Using PET-OMat-S in UPET, the density of 15 crystals of four elements is calculated one at a time until one comes to 4.579 g/cm³, within 0.200 g/cm³. The mean atomic mass of each candidate is already known and is listed below.

```
candidate    structure  mean atomic mass (u)
MnFeBi2O6           R3                    62
Y2Sc5InN8         C222                    39
La2Ga5In5Ni      I-4m2                    97
Ba2ZrTiO6       P4/mmm                    51
BaMoB2O6           R-3                    35
Zr2HfTiN4           Cm                    58
Y3Sc2Al3N8          Cm                    34
Sc3GaIn2N6        C2/m                    43
FeCuAuPt          Pmm2                   128
GaIn2Sb2As        Imm2                   103
AlGa2SbP2        I-4m2                    58
MgVBiO5         P2_1/c                    46
Co2PdPtSi4          Pm                    66
Zr2ZnAl2Ni        C2/m                    60
CuAuSn4Pb4          C2                   156
```

Among crystals of four elements, a higher mean atomic mass has mostly gone with a higher density in earlier results. That helped decide which candidate to try. The first calculation, for CuAuSn4Pb4, gave 9.425 g/cm³. Too high, so the search moved to a lower mean atomic mass. The next candidate, La2Ga5In5Ni with 97 u, gave 6.741 g/cm³. A linear estimate from the last two results points to a mean atomic mass of about 49 u. I took Ba2ZrTiO6, the nearest of those left with 51 u, and got 5.986 g/cm³. The value is too high, so the next choice was Y3Sc2Al3N8, whose mean atomic mass is lower at 34 u. It came out at 4.547 g/cm³. With 4.547 g/cm³, Y3Sc2Al3N8 meets the target of 4.579 g/cm³. In all, this took four runs.